# Screening crystals that contain silver for a wanted maximum atomic spin moment

The task is to find, among 10 crystals that contain silver, a crystal with a maximum atomic spin moment of 1.898 μB, to within 0.100 μB, calculating one candidate at a time with PBE in CP2K. The crystal structures were relaxed beforehand with PBEsol, and these calculations start from those structures.

Earlier calculations provide the density of states near the Fermi level for all of the candidates, collected in this table:

| candidate | DOS within 0.2 eV of the Fermi level (states/eV per atom) |
|---|---|
| NiAgIr2 (P3m1) | 1.39 |
| MnAgPtSn (F-43m) | 0.36 |
| MnAg3 (Pmm2) | 0.48 |
| MnAlAgPt (F-43m) | 0.43 |
| MnAgPtGe (F-43m) | 0.33 |
| CoCuAg (P3m1) | 0.77 |
| TiAl5AgMo (P4/mmm) | 0.49 |
| CoCu2Ag (P2) | 0.83 |
| Mn2CuAgAs2 (P-4m2) | 0.56 |
| MnGaAgPt (F-43m) | 0.43 |

What guides the choice is a trend in earlier results for crystals that contain silver: where the density of states near the Fermi level is higher, the maximum atomic spin moment is mostly smaller.

We start with MnAlAgPt, and its maximum atomic spin moment comes out as 4.034 μB. The result is too high, so a crystal with a higher density of states near the Fermi level comes next: CoCuAg, with a density of states near the Fermi level of 0.77 states/eV per atom. It gives 1.770 μB. Since that is too low, Mn2CuAgAs2, with a lower density of states near the Fermi level of 0.56 states/eV per atom, is next. Result: 3.826 μB. So here is where the search ends up. Going by the results so far and the rule we used to steer it, the crystal we want should have its density of states near the Fermi level somewhere between 0.56 states/eV per atom and 0.77 states/eV per atom, but none of the untried candidates falls in that window. After three runs, the closest we got was the value of CoCuAg, at 1.770 μB.